**Search over biaxial strain in the (0001) plane for a target density of YbMnCrBi2 (P3m1)**

At which biaxial strain in the (0001) plane does YbMnCrBi2 (P3m1) reach a density of 8.42 g/cm³, within 0.01 g/cm³? This is determined by calculations with PBE in VASP 6.6.1. The permitted settings are 0, +1, +2 and +3 %. No other values can be requested.

The first run, at 0 %, gives 8.67 g/cm³.

The current value is too high. Since stretching a crystal usually lowers its density, the next setting is +2 %, which gives 8.50 g/cm³.

The last two runs, joined by a straight line, give an estimate of +2.9 %. At +3 %, the nearest setting available, the result is 8.42 g/cm³.

That lies within the tolerance, so no further runs are made.

Table of runs, in the order performed:

```
strain (%)  density (g/cm³)
0                      8.67
2                      8.50
3                      8.42
```